A search over pressure for a target lattice parameter a in CuScO2 (R-3m)

Aim of this experiment: find the pressure that brings the lattice parameter a of CuScO2 (R-3m) to 3.208 Å (tolerance 0.003 Å). Method: PBEsol, as implemented in VASP 6.6.1. No settings other than 0, 1.5, 3, 4.5 and 6 GPa can be used for a run.

The starting point is 4.5 GPa, with a result of 3.164 Å. Known from physics: pressure usually shortens the lattice parameters. With the current value too low, the search moves to 1.5 GPa and obtains 3.192 Å.

The last two runs, joined by a straight line, point to roughly −0.2 GPa. At 0 GPa, the nearest setting available, the result is 3.207 Å. That is close enough to the target, and no further run is needed.